InAlN2 (P3m1): surface energy controlled by thickness of a film with (11-20) faces

This entry determines the thickness of a film with (11-20) faces at which the surface energy of InAlN2 (P3m1) reaches 1.292 J/m², within 0.005 J/m², using PBE calculations in VASP 6.6.1. Calculations are available only at the following settings: 5, 6.7, 8.3 and 10 Å.

Starting at 10 Å yields 1.255 J/m².

Too low a value at the very first setting, which lies at one end of the range, leaves settings on one side only. Of these, 8.3 Å is tried next and gives 1.292 J/m². The search is complete after two runs, since the result lies within the tolerance.